**CuAg (R-3m): setting the density by strain along [0001] under uniaxial stress**

The question is which strain along [0001] under uniaxial stress brings the density of CuAg (R-3m) to 9.69 g/cm³, within 0.01 g/cm³. Calculations with r2SCAN in VASP 6.6.1 answer it. The set of possible settings is limited to -1.5, -0.75, 0, +0.75 and +1.5 %.

The search starts at 0 %. The result is 9.76 g/cm³.
So far the result is too high. Since stretching a crystal usually lowers its density, the next setting is +1.5 %. It gave 9.69 g/cm³.
The value falls inside the tolerance. The search took two runs in all.